**Screening films with (11-20) faces that contain carbon by their electron affinity**

The task is to find, among 12 films with (11-20) faces that contain carbon, a crystal whose electron affinity is 3.833 eV, allowing a deviation of 0.060 eV. We calculate the candidates one after another with PBEsol in VASP. Before we begin, it is helpful to see the band gap of each candidate. The values in the table come from earlier calculations.

| candidate | crystal structure | film | band gap (eV) |
|---|---|---|---|
| GeSiC2(11-20) | R3m | 9.5 Å, H-capped | 2.0 |
| Si3GeSnC3(11-20) | R3m | 6.7 Å | 0.3 |
| ScAlTeC(11-20) | R3m | 7.6 Å | 0.7 |
| HfSiC2(11-20) | R3m | 9.9 Å | 0.8 |
| VAlC2(11-20) | R3m | 6.5 Å | 0.6 |
| CdSiTeC(11-20) | P3m1 | 3.9 Å | 1.4 |
| Ge7C(11-20) | P3m1 | 3.8 Å | 0.4 |
| VGaC2(11-20) | R3m | 9.9 Å | 0.6 |
| Al2CO(11-20) | P-6m2 | 3.5 Å | 2.2 |
| In2CS(11-20) | R3m | 3.8 Å | 1.1 |
| AlInCO(11-20) | P3m1 | 6.9 Å | 0.2 |
| Si4GeC(11-20) | P3m1 | 3.6 Å | 0.5 |

For films with (11-20) faces that contain carbon, earlier results suggest a simple rule: where the band gap is larger, the electron affinity is mostly smaller. We let this rule guide the search.

The first candidate is Si3GeSnC3(11-20), with a calculated electron affinity of 4.351 eV.

Because this is too high, the next run is for HfSiC2(11-20), a crystal with a larger band gap (0.8 eV). It yields 3.010 eV.

A linear estimate from the last two results suggests a band gap of roughly 0.5 eV. Among those left, Si4GeC(11-20) is the nearest, at 0.5 eV. Its result is 4.434 eV.

Since the value is too high, the next candidate should have a larger band gap. We take ScAlTeC(11-20) (0.7 eV) and find 3.529 eV.

We are below the target, so we look for a smaller band gap. The choice falls on VAlC2(11-20), with 0.6 eV, which gives 3.868 eV.

Its value matches the target of 3.833 eV within the tolerance, so this crystal is the one we sought.